## Crystals that contain copper screened for mean nearest-neighbour distance

Goal: find, among 13 crystals that contain copper, a crystal whose mean nearest-neighbour distance is within 0.030 Å of 2.467 Å. The mean nearest-neighbour distance of each candidate is calculated separately with PBE+D3(BJ) in VASP.

Known values of mean atomic mass for all candidates:

| candidate | structure | mean atomic mass (u) |
|---|---|---|
| Cu2SiP2Cl2 | Fmm2 | 41 |
| YCuS2 | Pnma | 54 |
| InCuCl4 | R-3m | 53 |
| GaCuTeSe | P3m1 | 85 |
| CuCl | CsCl type | 49 |
| GaCuAsCl | I2_12_12_1 | 61 |
| CuBiTe2 | P-4m2 | 132 |
| AlCuO2 | P4/mmm | 31 |
| AlCuBrN | R3m | 46 |
| GaCuTeSe | P-3m1 | 85 |
| InCuCl4 | C2/m | 53 |
| CuBiSbCl | P3m1 | 107 |
| CuAu2Br2Cl | P3m1 | 109 |

Earlier results for crystals that contain copper show that those with a higher mean atomic mass mostly have a larger mean nearest-neighbour distance. This guides the choice of candidates.

For CuBiTe2, the first candidate, the mean nearest-neighbour distance comes out at 2.935 Å. Since the value is above the target, the next candidate has a lower mean atomic mass: GaCuTeSe (P3m1) at 85 u, giving 2.459 Å. The search therefore ends: this is the crystal sought.